Minimum direct gap of Cu3BiS3 (R-3) as a function of biaxial strain in the (0001) plane

The aim is to find the biaxial strain in the (0001) plane at which the minimum direct gap of Cu3BiS3 (R-3) reaches 0.491 eV, within 0.020 eV. This is determined from PBEsol calculations in VASP 6.6.1. Results can be obtained for -1.6, -0.8, 0, +0.8 and +1.6 %, and for no setting in between or beyond.

A first run at 0 % yields 0.675 eV.

Since the result is too high and the direction of change is unknown from one point, a run at +0.8 % is added. It yields 0.587 eV.

The linear estimate from the last two runs is about +1.67 %. The closest setting that can be run is +1.6 %, and it gives 0.504 eV.

The result lies close enough to the target of 0.491 eV, so no further run is needed.